To find a crystal with an electron affinity of 3.429 eV within 0.040 eV among 14 films that contain phosphorus, candidates are calculated one after another with RPBE in GPAW. Before these calculations, the geometries were relaxed with PBEsol.

Values of the band gap, known from earlier calculations, are given for each candidate in the table below.

```
candidate,crystal structure,film,band gap (eV)
GaIn2P3(100),I-4m2,6.1 Å,0.473
GaInSbP(11-20),R3m,8.4 Å,0.939
AlGa3As2P2(010),Cm,7.9 Å,1.219
Al2Ga4SbAsP4(11-20),–,"8 Å, As at the surface",1.041
GaIn2As2P(010),Cm,8.3 Å,1.246
GaBP2(11-20),P3m1,7.0 Å,1.034
In2SbP(11-20),P3m1,4.4 Å,1.706
Al5As2P3(010),Imm2,9.8 Å,0.986
BP(10-10),–,"8 Å, B at the surface",0.701
GaP(110),zinc blende,7.7 Å,1.321
AlInAsP(010),Cc,8.2 Å,1.406
AlGa2SbP2(11-20),–,"8 Å, Sb at the surface",0.951
Ga4Sb2AsP(010),Cm,8.3 Å,0.922
GaAlP2(11-20),R3m,7.7 Å,1.366
```

Among films that contain phosphorus, a larger band gap mostly goes with a smaller electron affinity, according to earlier results. The search uses this trend to pick the next candidate.

1. First, GaBP2(11-20) is calculated, giving an electron affinity of 3.956 eV.
2. Since the result exceeds the target, the next choice is In2SbP(11-20), whose band gap of 1.706 eV is larger. It yields 3.279 eV.
3. From a linear estimate, the target should correspond to a band gap of about 1.557 eV. Next is AlInAsP(010), whose band gap of 1.406 eV is nearest to that, giving 3.749 eV.

After three runs, the search stops short of its aim. The accumulated results and the guiding rule place the band gap of the wanted crystal between 1.406 eV and 1.706 eV. None of the remaining candidates lies in that interval, and the nearest value obtained was 3.279 eV, for In2SbP(11-20).